We are looking for a crystal with a band gap of 0.8 eV, within 0.1 eV, among 9 crystals of space group Immm. The band gap of each candidate is calculated with PBEsol in FLEUR MaX-R8.1, one by one. The structures themselves were not relaxed in these calculations. That step had been done earlier with PBE. Each candidate's mean atomic mass is known in advance, as the table shows:

| candidate | mean atomic mass (u) |
|---|---|
| YGa2N3 | 45.1 |
| TiSn3O8 | 44.3 |
| TiSi3O8 | 21.7 |
| Mn2Pt | 101.7 |
| Si3SnO8 | 27.6 |
| TiGe3O8 | 32.8 |
| Ti2NbN3 | 38.4 |
| Ni4Pd | 68.2 |
| Co2NiSi6 | 38.3 |

For crystals of space group Immm, earlier results show that mean atomic mass and band gap tend to move in opposite directions: a higher mean atomic mass mostly means a smaller band gap. We use this to pick the next candidate.

We start with TiGe3O8, which comes out at 1.5 eV. That is too high, so the next pick has a higher mean atomic mass: YGa2N3, at 45.1 u. It gives 0.8 eV. This crystal fits the target of 0.8 eV, and the search ends here.